# Searching among crystals of space group P-31m for a wanted lattice parameter a

Which of 8 crystals of space group P-31m has a lattice parameter a of 7.46 Å, within 0.09 Å? To find out, the lattice parameter a is calculated for one candidate at a time with PET-MAD-S 1.6+D3(BJ) in UPET.

Below, the candidates are listed together with their mean atomic mass, which is already known.

| candidate | mean atomic mass (u) |
|---|---|
| BiI3 | 147 |
| GeBiTe3 | 133 |
| MgPb2Br6 | 102 |
| Zr2PtS6 | 63 |
| ZrHf2Se6 | 102 |
| SrBi2O6 | 67 |
| CaLiAlF6 | 21 |
| Li2ZrF6 | 24 |

Since earlier results for crystals of space group P-31m show that a higher mean atomic mass mostly goes with a larger lattice parameter a, the mean atomic mass of each candidate serves as a guide in choosing which one to try. Our first calculation is for ZrHf2Se6, and it returns a lattice parameter a of 6.50 Å. Being below the target, the result points toward a higher mean atomic mass, so we calculate BiI3 (147 u) and find 7.52 Å. This is within the tolerance around the target of 7.46 Å, so the crystal sought has been found.